To find the strain along [001] under uniaxial stress that brings the uniaxial stress of TiW3 (P2/m) to 2.138 GPa (tolerance 0.400 GPa), we ran a series of LDA calculations in GPAW. Only the settings -1.5, -0.75, +0.75 and +1.5 % are accessible in the present set of runs.

The first run, at -1.5 %, gives -4.260 GPa. At this stage the result was too low. It is known that more stretching needs more tensile stress, so +0.75 % was chosen next, giving 1.930 GPa. Since this result is within the tolerance, no further runs were needed. In total, the search took two runs.